### Crystals that contain germanium: search by minimum direct gap

The goal is to find, among 13 crystals that contain germanium, one with a minimum direct gap of 1.6 eV ± 0.1 eV. Each candidate is calculated with r2SCAN in VASP 6.6.1. The crystal structures were relaxed beforehand with PBE. The table below lists the known mean atomic mass for every candidate.

| candidate | mean atomic mass (u) |
|---|---|
| Mg2TiGeO6 (R3) | 27 |
| ZrSiGe2O8 (P-1) | 33 |
| GeTe (rock salt) | 100 |
| SiGe2SnO8 (P3) | 35 |
| Ge2SnTeSe2 (P3m1) | 92 |
| SiGe2Sn3C6 (Cm) | 50 |
| SiGeO4 (P2_12_12) | 27 |
| HfGe3O8 (C2/m) | 44 |
| Sc2SiGeO7 (Cm) | 28 |
| ZrHfGe2O8 (Cm) | 45 |
| Y2GeS4 (I-4m2) | 54 |
| Ge2SnN4 (P2_1/m) | 46 |
| HfSiGe2O6 (P4/mmm) | 45 |

Previous results for crystals that contain germanium show mean atomic mass and minimum direct gap moving in opposite directions in most cases, with a higher mean atomic mass usually paired with a smaller minimum direct gap. This guides the selection.

First, ZrSiGe2O8 is calculated, giving a minimum direct gap of 2.7 eV. The result is above the target. We move to a higher mean atomic mass and try SiGe2Sn3C6 (50 u), which gives 1.8 eV. A straight line through the two latest results suggests a mean atomic mass of about 54 u. The next run is for Y2GeS4, at 54 u, and gives 1.6 eV. This crystal meets the target of 1.6 eV within tolerance, so the search stops.